### Search among films with (10-10) faces that contain selenium for a set ionisation energy

Search among 14 films with (10-10) faces that contain selenium for an ionisation energy of 5.75 eV, tolerance 0.05 eV. Method: PBEsol in GPAW, one candidate per run.

Mean nearest-neighbour distance for each candidate, known from earlier calculations:

```
candidate         crystal structure                     film  mean nearest-neighbour distance (Å)
MgZnSe2(10-10)               P6_3mc                   10.6 Å                                 2.43
Zn4Se3S(10-10)                    –   14 Å, S at the surface                                 2.36
ZnSe(10-10)                wurtzite                   10.4 Å                                 2.39
Zn3Se2O(10-10)                    –   10 Å, O at the surface                                 2.19
Zn3TeSe2(10-10)                   –  10 Å, Te at the surface                                 2.44
Zn2TeSe(10-10)                    –   7 Å, Se at the surface                                 2.44
Zn3Se2S(10-10)                    –   10 Å, S at the surface                                 2.33
Zn4TeSe3(10-10)                   –  14 Å, Te at the surface                                 2.44
ZnHgSe2(10-10)               P6_3mc                    3.6 Å                                 2.42
Pb3Te2Se(10-10)               P-3m1                    7.7 Å                                 2.95
CdPb2SeS2(10-10)              P-3m1                   10.7 Å                                 2.71
Pb3SeS2(10-10)                P-3m1                    7.3 Å                                 2.73
Sn3Te2Se(10-10)               P-3m1                   15.1 Å                                 2.94
Pb6SeS5(10-10)                P-3m1                    7.3 Å                                 2.72
```

Earlier results on films with (10-10) faces that contain selenium are used here. In that group, the ionisation energy is mostly lower where the mean nearest-neighbour distance is larger.

Run 1 is Zn3TeSe2(10-10). The ionisation energy comes out at 4.85 eV. Too low. We choose Zn3Se2S(10-10), with a smaller mean nearest-neighbour distance of 2.33 Å. It gives 5.86 eV. Linear estimate from the last two results: mean nearest-neighbour distance near 2.34 Å. Closest remaining candidate: Zn4Se3S(10-10), at 2.36 Å. Result: 5.78 eV. This crystal fits the target 5.75 eV. The search ends here, after three runs.